# Tuning the lattice parameter c of RbAsO2 (Pbcm) by share of Rb replaced by Cs

Goal: find the share of Rb replaced by Cs that brings the lattice parameter c of RbAsO2 (Pbcm) to 5.5827 Å, give or take 0.0050 Å. Method: PBEsol, code: Quantum ESPRESSO 7.5. The setup allows runs at 0, 25, 50, 75 and 100 % and at nothing in between.

We start at 25 % and get 5.5503 Å. That is too low, and a single run does not tell us which way to go, so we make a second run at 50 %. It gives 5.5798 Å. That is within the tolerance, so the search ends here.